### Tuning the phonon-limited electron mobility at 300 K in the strained plane of GaP (zinc blende) by biaxial strain in the (111) plane

Sought: the biaxial strain in the (111) plane that gives GaP (zinc blende) a phonon-limited electron mobility at 300 K in the strained plane of 152 cm²/(V s) ± 6 cm²/(V s). Method: PBEsol. Program: Quantum ESPRESSO 7.5. For the mobility, the bands were fitted to HSE06 in VASP, and the electron–phonon couplings come from a GGA in Quantum ESPRESSO. Calculations are available only at -3, -2, -1 and 0 %.

At 0 %, the calculation yields 278 cm²/(V s). The value from the first run, taken at the outermost setting, was too high. This left one side of the range open, and −2 % was tried next, with the result 164 cm²/(V s).

Since the change was in the right sense but too small, −3 % is tried next, giving 150 cm²/(V s). This meets the target within the tolerance. No further runs were made. The setting for exactly 152 cm²/(V s), interpolated from the runs, is about −2.86 %.